Find the share of Si replaced by Ti for which the band gap of SiO2 (P3_221) is 3.589 eV, to within 0.090 eV. The band gap comes from PBE calculations in VASP 6.6.1. The available settings are 0, 33.3, 66.7 and 100 %. There are no runs at any other setting.

The first calculation, at 33.3 %, yields 4.122 eV.

Too high, and one run alone gives no direction. At 66.7 % the result is 3.555 eV. Inside the tolerance. The search finishes after two runs.